For Ta2VSbO10 (Pm), the pressure is sought at which the density amounts to 7.2 g/cm³, with a tolerance of 0.1 g/cm³. Calculations with SevenNet-0+D3(BJ) in SevenNet serve to find it. The settings open to calculation are restricted to 0, 5, 10 and 20 GPa.

The starting point is 0 GPa, for which 6.8 g/cm³ is found.

The value obtained so far is too low. Since pressure raises the density, the next run is made at 10 GPa, which gives 7.2 g/cm³. This is within the tolerance, and the search ends.